For NaAlSi (P4/nmm), the mean nearest-neighbour distance should be 2.704 Å, within 0.001 Å. Which biaxial strain in the (001) plane gives this? PBEsol+D3(BJ) calculations in GPAW 26.7.0 are used to find out. The choice of setting is limited to -2, -1, 0, +1 and +2 %.

At +1 %, the first run gives 2.701 Å. The current value is too low. Physics tells us that stretching a crystal usually moves its atoms apart. This points to +2 %, which gives 2.704 Å. This is within the tolerance. The search ends.